Selecting from films that contain aluminium by target electron affinity

One candidate at a time, the electron affinity of 12 films that contain aluminium is calculated with HSEsol in the unnamed plane-wave code until one comes to 3.37 eV within 0.10 eV. Before the calculations, the structures were relaxed using PBE. The band gap of each candidate, from earlier calculations, is listed below.

| candidate | crystal structure | film | band gap (eV) |
|---|---|---|---|
| La2AlFeO6(11-20) | R-3 | 11.1 Å | 3.3 |
| ZnAlInO4(11-20) | R3m | 6.6 Å | 3.2 |
| KAlClF3(100) | – | 7 Å, Cl at the surface | 6.5 |
| AlInO3(11-20) | R3m | 11.5 Å | 3.0 |
| AlIn4Sb3As2(11-20) | R3m | 9.0 Å | 1.3 |
| AlGa2In2As5(11-20) | R3m | 6.3 Å | 0.9 |
| KAlHF3(100) | – | 7 Å, H at the surface | 7.0 |
| Al9SbAs2N6(100) | – | 10 Å, Sb at the surface | 2.0 |
| ScAlIn2N4(010) | Cm | 6.9 Å | 2.2 |
| KAlF4(100) | – | 7 Å, F at the surface | 8.5 |
| Sc3AlN4(010) | C2/m | 6.2 Å | 2.2 |
| Al2Ga2InSb5(11-20) | R3m | 8.9 Å | 1.2 |

For films that contain aluminium, earlier data link a larger band gap to a smaller electron affinity in most cases, and this steers the selection.

The search starts with KAlF4(100), which gives 2.23 eV.

Too low, so the search moves to a smaller band gap and takes KAlClF3(100), with 6.5 eV. The result is 2.26 eV.

The result falls short, so a smaller band gap is tried: La2AlFeO6(11-20), at 3.3 eV, gives 3.39 eV.

The search ends with this crystal, which meets the target after three runs.